## Identifying, among films that contain molybdenum, a crystal with the required density of states near the Fermi level

Which of 9 films that contain molybdenum attains a density of states near the Fermi level of 0.793 states/eV per atom, within a tolerance of 0.010 states/eV per atom? Candidates are calculated in turn, at the PBEsol level in the unnamed plane-wave code.

For each candidate the mean nearest-neighbour distance has been computed before, and the results are set out here.

| candidate | crystal structure | film | mean nearest-neighbour distance (Å) |
|---|---|---|---|
| GaMo4S8(001) | F-43m | 9.7 Å | 2.3055 |
| TaMoO4(100) | Cmmm | 6.9 Å | 1.9514 |
| Ta3Mo9As4N8(10-10) | – | 7 Å, As at the surface | 2.2011 |
| MoGeC2(11-20) | P3m1 | 8.0 Å | 1.9373 |
| Zr3W2MoC6(11-20) | – | 9 Å, Mo at the surface | 2.1356 |
| MnPt6Mo(111) | – | 9 Å, Mo at the surface | 2.6585 |
| NbAlMo(11-20) | P3m1 | 11.3 Å | 2.6512 |
| W4Mo(0001) | R-3m | 13.6 Å | 2.6271 |
| MoSiC2(11-20) | P3m1 | 7.7 Å | 1.8863 |

Among films that contain molybdenum, a larger mean nearest-neighbour distance has generally gone together with a higher density of states near the Fermi level in earlier results. The search makes use of this. Starting with GaMo4S8(001), one obtains a density of states near the Fermi level of 0.411 states/eV per atom. Being too low, the result points towards a larger mean nearest-neighbour distance. The choice falls on MnPt6Mo(111) (2.6585 Å), which gives 0.793 states/eV per atom. This is the crystal that was looked for, and no further candidates need be examined.